Finding the biaxial strain in the (0001) plane that gives ZnS (P6_3mc) the wanted volume per atom

Goal: find the biaxial strain in the (0001) plane at which ZnS (P6_3mc) has a volume per atom of 20.03 Å³, give or take 0.02 Å³. Method: Stillinger-Weber in LAMMPS 22 Jul 2025. For this check, the available settings are -0.8, 0, +0.8 and +1.6 %, so the answer has to come from one of those.

Starting at 0 % gives 19.75 Å³. The value so far is too low. Since stretching a crystal usually gives it more volume, the next run goes to +1.6 %, which gives 20.03 Å³. With 20.03 Å³ at +1.6 %, the target is met. The search took two runs in all.